### Pressure as a control on the lattice parameter c of WS2 (R3m)

The aim here is to find the pressure at which WS2 (R3m) attains a lattice parameter c of 17.98 Å, to within 0.02 Å. The lattice parameter c is computed with PBE+D3(BJ) in GPAW. Calculations are available only at the following settings: 0, 0.5, 1 and 1.5 GPa.

The search opens with a run at 0 GPa, which gives 18.10 Å. The current value is too high, and the physics offers a clear guide here: pressure usually shortens the lattice parameters. Following this, the search turns to 0.5 GPa, where the value is 17.97 Å. With the result now inside the tolerance, the search ends. It required two runs in all.